## Adjusting share of Ca replaced by Cd to reach a chosen lattice parameter c in CaCN2 (R-3m)

The question was at which share of Ca replaced by Cd the lattice parameter c of CaCN2 (R-3m) came to 5.3701 Å, within 0.0050 Å. This was answered by rev-vdW-DF2 calculations in CP2K. We could run the calculations at 0, 33.3, 66.7 and 100 %, and at no other settings.

First run at 66.7 %: 5.3350 Å. Too low. With only one point the direction was not known, so a second run followed at 0 %, giving 5.3948 Å. A linear estimate placed the target at about 28 %. The run was made at 33.3 % instead, as the nearest possible setting, and gave 5.3731 Å. That met the target within the tolerance. The search was closed after three runs.